This page records a search among 14 crystals of two elements for a minimum direct gap of 0.9 eV (tolerance 0.2 eV). Each candidate was calculated individually with PBE+D2 as implemented in Quantum ESPRESSO. The crystal structures used here had previously been relaxed with PBE.

Each candidate is listed below together with its known mean atomic mass.

```
candidate,structure,mean atomic mass (u)
SiGe,Pm,50
Ga2O3,R-3c,37
Si3N4,P31c,20
Si3Ge,R3m,39
ZnS,P6_3mc,49
SiO2,P6_222,20
SiC,P3m1,20
Sc2O3,R-3c,28
GeO2,rutile,35
SiO2,rutile,20
Si3Sn,R3m,51
SiO2,C2,20
Si5Ge,P3m1,36
TiO2,P6_222,27
```

In earlier results for crystals of two elements, crystals with a higher mean atomic mass have mostly shown a smaller minimum direct gap. This observation is used to choose among the candidates.

For Si3N4, the first candidate, the calculated minimum direct gap is 4.7 eV. The next candidate is Si3Ge, selected for its higher mean atomic mass of 39 u, since the previous value was too high. Its result is 1.0 eV. The result falls within the tolerance, so this crystal is the one that was looked for, and the search ends after two runs.